## Finding a crystal with a given change in volume per atom among point defects in crystals that contain tin

Here the task was to find, among 12 point defects in crystals that contain tin, a crystal with a change in volume per atom of 2.00 % (tolerance 0.20 %). We worked through them one by one with PBE+D3(BJ) calculations in VASP. Here is the distance to the site's neighbours for each candidate, as known from earlier calculations.

| candidate | crystal structure | defect | mean distance to neighbours (Å) |
|---|---|---|---|
| SnSeS | P3m1 | Br-doped, +0.75% biaxial strain in the (0001) plane, cell of 27 atoms | 2.905 |
| ZrHfSnSe6 | P3m1 | As-doped, cell of 36 atoms | 2.662 |
| TiSn2Se6 | P-3m1 | P-doped, cell of 36 atoms | 2.578 |
| SnTeS | P3m1 | N-doped, cell of 24 atoms | 2.196 |
| Sn5Se9S | P3m1 | Sb-doped, cell of 45 atoms | 2.953 |
| SnO | P4/nmm | Li-doped, cell of 32 atoms | 2.018 |
| SnS2 | P6_3mc | N-doped, cell of 24 atoms | 2.216 |
| TiSnS4 | P3m1 | Ta-doped, cell of 24 atoms | 2.472 |
| Sn2TeS3 | P3m1 | Sb-doped, cell of 24 atoms | 2.852 |
| TiSn2Se5S | Cm | Bi-doped, cell of 27 atoms | 2.828 |
| ZrSnSe2S2 | P3m1 | Nb-doped, cell of 24 atoms | 2.555 |
| NbSnS4 | P-3m1 | Br-doped, cell of 24 atoms | 2.794 |

Earlier work on point defects in crystals that contain tin had shown that a larger distance to the site's neighbours mostly meant a larger change in volume per atom, so we chose accordingly.

We started with Nb-doped ZrSnSe2S2, which gave −0.27 %. The value was too low. Next came Br-doped SnSeS, a crystal with a larger distance to the site's neighbours (2.905 Å), and it gave 2.09 %. So Br-doped SnSeS met the target, at 2.09 %.